At which pressure does the change in volume per atom of MgAg (CsCl type) reach -6.647 %, within 0.300 %? We answer this with vdW-DF-C09 calculations in SIESTA. The search is limited to the settings 2, 4, 6 and 8 GPa.

The search begins at 2 GPa, with a result of -2.353 %.

An extreme setting gives the first value, and that value is too high. The search therefore continues on the one remaining side with 6 GPa, which returns -6.669 %.

With the result inside the tolerance around the target of -6.647 %, the search finishes after two runs.